## Adjustment of the biaxial strain in the (0001) plane to reach a chosen in-plane stress for MgZnHg6Te6SeS (R3m)

The aim here is to find the biaxial strain in the (0001) plane at which MgZnHg6Te6SeS (R3m) has an in-plane stress of 0.85 GPa, within 0.10 GPa, using PET-OMat-S+D3(BJ) calculations in UPET 0.3.1. No intermediate settings are available, as runs are limited to -1.5, -0.75, +0.75 and +1.5 %.

The search begins with a run at +0.75 %. The result is 0.54 GPa.

Because more stretching needs more tensile stress and the current value is too low, the workflow selects +1.5 % as the next setting. It returns 1.04 GPa.

The workflow reports no suitable setting. The target, 0.85 GPa, falls between the results of the adjacent settings +0.75 % and +1.5 %, and neither is within the tolerance. +1.5 % is the closer, giving 1.04 GPa. A linear estimate puts the crossing at about +1.21 %.